At which biaxial strain in the (0001) plane does the density of MnFe2 (P-3m1) reach 8.59 g/cm³, within 0.02 g/cm³? This is answered here by calculations with PET-OMat-S in UPET 0.3.1. For reference, the available settings are -3, -2, -1 and 0 %, and no others.

At 0 %, the first calculation yields 8.25 g/cm³. The value so far is too low. Since stretching a crystal usually lowers its density, the next run moves to -1 %, which gives 8.35 g/cm³. The last two points define a straight line that meets the target at about -3.4 %. At -3 %, the closest available setting, the value is 8.60 g/cm³. With this, the target of 8.59 g/cm³ is reached within the tolerance, and no further runs are needed.